Goal: find the share of Zn replaced by Cu that brings the Poisson's ratio of Zn4SiSn3P8 (C2) to 0.34, give or take 0.01. Method: PET-MAD-S 1.6, code: UPET. Calculations can be done at 25, 50, 75 and 100 %, and at no other setting.

Our first setting is 50 %. It gives 0.30. That is too low, and a single run does not tell us which way to go, so we make a second run at 25 %. It gives 0.27. From the last two runs, a straight line predicts the target at roughly 83 %. The nearest setting on offer is 75 %. It yields 0.34. That meets the target of 0.34 within the tolerance, so no further runs are needed.

To keep the record complete, every run described above appears in the table below, earliest first.

```
share replaced (%)  Poisson's ratio
50                             0.30
25                             0.27
75                             0.34
```